**Among crystals of space group Fm-3m, a crystal with the wanted minimum direct gap**

The minimum direct gap of 12 crystals of space group Fm-3m is calculated one by one with SCAN in GPAW until one comes within 0.200 eV of 6.704 eV. Structural relaxation had been done earlier, with r2SCAN.

Each candidate's mean atomic mass is known beforehand and is shown in the following table.

```json
[
  {"candidate": "Cs2PtBr6", "mean atomic mass (u)": 104},
  {"candidate": "ScTaPb2O6", "mean atomic mass (u)": 74},
  {"candidate": "Cs2SnBr6", "mean atomic mass (u)": 96},
  {"candidate": "Cs2SnF6", "mean atomic mass (u)": 55},
  {"candidate": "Na3GaF6", "mean atomic mass (u)": 25},
  {"candidate": "HfTiGe2O6", "mean atomic mass (u)": 47},
  {"candidate": "Cs2GeF6", "mean atomic mass (u)": 50},
  {"candidate": "HfTiSn2O6", "mean atomic mass (u)": 56},
  {"candidate": "Cs2TeCl6", "mean atomic mass (u)": 67},
  {"candidate": "Na2PtH6", "mean atomic mass (u)": 27},
  {"candidate": "HfTiPb2O6", "mean atomic mass (u)": 74},
  {"candidate": "Na3ScF6", "mean atomic mass (u)": 23}
]
```

Since earlier results for crystals of space group Fm-3m show that those with a higher mean atomic mass mostly have a smaller minimum direct gap, the mean atomic mass of each candidate offered a guide to where its minimum direct gap would lie.

For the first candidate, HfTiPb2O6, the calculated minimum direct gap is 2.883 eV.

This is too low, so a crystal with a lower mean atomic mass is next: Na2PtH6, whose mean atomic mass is 27 u. It gives 4.763 eV.

With the value too low, a candidate with a lower mean atomic mass follows. Na3ScF6, whose mean atomic mass is 23 u, gives 6.518 eV.

This crystal is the one that was looked for, and the search ends after three runs.